**Finding the thickness of a film with (001) faces that gives Mg2ZnO3 (Immm) a chosen electron affinity**

At what thickness of a film with (001) faces does the electron affinity of Mg2ZnO3 (Immm) reach 3.50 eV, to within 0.03 eV? We answer this with calculations using PBE in the unnamed code. We can carry out runs at 4.5, 9.1, 13.6 and 18.2 Å and at no other settings.

The search opens with a run at 13.6 Å, which gives 2.94 eV. Too low, then. One point says nothing about direction, so we add a run at 9.1 Å and obtain 3.04 eV.

The result has moved towards the target without reaching it, so we go further, to 4.5 Å, and find 3.51 eV. The search is finished, since this value is close enough to 3.50 eV. It took three runs.